### Finding the pressure that gives TiS2 (R-3m) the density we want

At which pressure does TiS2 (R-3m) reach a density of 3.251 g/cm³, within 0.020 g/cm³? We answer that by running rev-vdW-DF2 calculations in VASP 6.6.1. We can only run it at 0, 1, 2, 3 and 4 GPa, so those are the settings to pick from.

At 4 GPa, the result is 3.320 g/cm³. So far the result is too high. The physics helps here: pressure raises the density. Following that, we pick 3 GPa, which comes out at 3.256 g/cm³. So we're within the tolerance, and that ends the search.